The question here is at which pressure the lattice parameter a of WMoS4 (P-6m2) reaches 3.1508 Å, within 0.0006 Å. Calculations with PBE+D3(BJ) in VASP are used to answer it. Calculations are available only at the following settings: 0, 0.5, 1 and 1.5 GPa.

The search opens with a run at 0.5 GPa, which gives 3.1465 Å.

With the result too low, we can rely on a simple physical fact: pressure usually shortens the lattice parameters. The setting that this suggests next is 0 GPa, and it gives 3.1509 Å.

The result lies within the tolerance of the target value, so no further runs are needed.